This search goes through 10 films that contain fluorine to find an ionisation energy of 5.7 eV, within 0.2 eV. We calculate the ionisation energy with r2SCAN in the unnamed code for one crystal at a time.

Earlier calculations give the band gap of each candidate, as the following table lists.

```
candidate         crystal structure                              film  band gap (eV)
Cs2PtH3F3(110)                 Fmm2                             6.2 Å            3.2
La2SeNF(010)                   C2/m                             8.1 Å            2.2
BaMgF4(010)                  Cmc2_1                             7.3 Å            7.7
SrCa2F6(10-10)                P-3m1                            10.2 Å            6.6
Sr10N5Cl2F3(001)                  –           13 Å, Cl at the surface            1.5
Ge3F(111)                         –  10 Å, H-capped, F at the surface            0.5
BaCdPF(100)                  P4/nmm                             8.7 Å            1.4
Sr10Br2N5F3(001)                  –           13 Å, Br at the surface            1.4
Cs2TlMoF6(110)                Fm-3m                             6.8 Å            2.0
KCaCO3F(11-20)                P-6m2                            12.9 Å            4.7
```

Earlier results for films that contain fluorine show that those with a larger band gap mostly have a higher ionisation energy, and this guides the choice of the next candidate.

1. For Sr10N5Cl2F3(001), the first candidate, the calculated ionisation energy is 3.3 eV.
2. Since the value is too low, we choose KCaCO3F(11-20), with a larger band gap of 4.7 eV. The calculation gives 6.0 eV.
3. The result lies above the target. We therefore turn to Cs2PtH3F3(110), whose band gap of 3.2 eV is smaller, and obtain 5.7 eV.

That matches the target of 5.7 eV, and the search stops after three runs.